We ask at which biaxial strain in the (11-20) plane the minimum direct gap of CdTe (wurtzite) reaches 0.30 eV, within 0.01 eV, and answer this with PBEsol calculations in Elk. The geometries used throughout were relaxed beforehand with HSE06, a different method from the one used for the properties. Runs are available at 0, +1, +2 and +3 % and at no other settings.

The first run, at +2 %, gives 0.40 eV. The value lies above the target. With only one point we cannot tell the direction, so we tried +1 % next and obtained 0.49 eV.

A straight line through the last two runs reaches the target at about +3.1 %. The nearest available setting is +3 %, which gives 0.30 eV. This is within the tolerance of the target value, so the search ends here after three runs.